## Selection of a crystal by elastic constant C44 from crystals of space group P-6

Which of 10 crystals of space group P-6 has an elastic constant C44 of 170 GPa within 5 GPa is determined by PET-OMat-S calculations in UPET 0.3.1, one candidate at a time. The table lists the formation energy of the candidates, taken from earlier calculations.

\begin{tabular}{lr}
\hline
candidate & formation energy (eV/atom) \\
\hline
NbMoN2 & -0.6972 \\
TaNb2V3N6 & -1.0521 \\
Hf6AlBSb & -0.3967 \\
TaNb2Cr3C6 & 0.1323 \\
Hf6SiSnB & -0.4643 \\
V3In3N8 & -0.2289 \\
Ba3Sr3Zn2N6 & -0.3721 \\
Ta2NbV3N6 & -1.0818 \\
Ca3Ag3SbP2 & -0.7078 \\
Lu3Mn3Ga2Si & -0.3853 \\
\hline
\end{tabular}

In crystals of space group P-6, earlier results link a higher formation energy mostly to a lower elastic constant C44. This trend guides which candidate comes next.

The elastic constant C44 of NbMoN2, the first candidate, comes out as 120 GPa. This is too low, so a crystal with a lower formation energy is next: TaNb2V3N6, at −1.0521 eV/atom. It gives 166 GPa. With the target of 170 GPa met within tolerance, this crystal ends the search. In total, two runs were made.